PBE calculations in CP2K 2026.2, done one candidate at a time, are used to find which of 9 crystals of space group I-4m2 has an effective electron mass within 0.020 mₑ of 0.420 mₑ. The following table collects the band gap of the candidates, as obtained in earlier calculations.

| candidate | band gap (eV) |
|---|---|
| Hf2SiSnO8 | 3.405 |
| MgHg2S3 | 0.442 |
| AlIn2As2P | 0.390 |
| Hf2SiGeO8 | 4.604 |
| La2Zr3ZnO10 | 2.639 |
| ZrSi2SnO8 | 2.192 |
| Hf2SiPbO8 | 1.974 |
| AlGa2AsP2 | 1.216 |
| Al2InSbAs2 | 0.481 |

Earlier results for crystals of space group I-4m2 show that those with a larger band gap mostly have a larger effective electron mass, and we use this to guide the choice.

1. The search begins with AlGa2AsP2, for which the effective electron mass is 0.106 mₑ.
2. Since the result is below the target, the next candidate should have a larger band gap. We choose La2Zr3ZnO10 (2.639 eV), which gives 0.612 mₑ.
3. A linear estimate from the last two results places the target near a band gap of 2.099 eV. The nearest remaining candidate is ZrSi2SnO8 (2.192 eV), which yields 0.414 mₑ.

The result is within the tolerance, so this is the crystal we were looking for.